We search 12 crystals that contain nitrogen for one with a minimum direct gap of 3.1 eV, within 0.2 eV, and calculate each candidate in turn with B3PW91 in PySCF 2.15.1. All structures come from a prior relaxation with PBEsol. The following table gives the mean atomic mass, known in advance, for each candidate.

```
candidate         mean atomic mass (u)
Li2CN2 (I4/mmm)                   10.8
RbTiCuN2 (P-4m2)                  45.0
YN (rock salt)                    51.5
YN (WC type)                      51.5
KTiCuN2 (P-4m2)                   35.7
InN (wurtzite)                    64.4
B2PN (P3m1)                       16.7
BN (zinc blende)                  12.4
AlGaIn2N4 (P3m1)                  47.8
CsTiCuN2 (P-4m2)                  54.5
GaInN2 (P3m1)                     53.1
AlN (wurtzite)                    20.5
```

Earlier results for crystals that contain nitrogen suggest a rule of thumb. If the mean atomic mass is higher, the minimum direct gap is mostly smaller, and this steers the search.

The first candidate is BN, and its minimum direct gap comes out as 10.8 eV. We need a lower result, so we take InN, with a higher mean atomic mass of 64.4 u. The calculation gives 1.0 eV. A straight line through the last two results puts the target at a mean atomic mass of about 53.3 u. Of the crystals left, GaInN2 comes nearest, with 53.1 u. It gives 1.7 eV. From the last two points, a straight line gave about 30.5 u for the mean atomic mass at the target. KTiCuN2, with 35.7 u, was nearest among those left and gave 2.7 eV. We need a higher result, so we take AlN, with a lower mean atomic mass of 20.5 u. The calculation gives 6.1 eV. The search ends here without a match. The results so far and the search rule place the wanted crystal at a mean atomic mass between 20.5 u and 35.7 u, but none of the untried candidates falls in that range. The closest result is that of KTiCuN2, at 2.7 eV.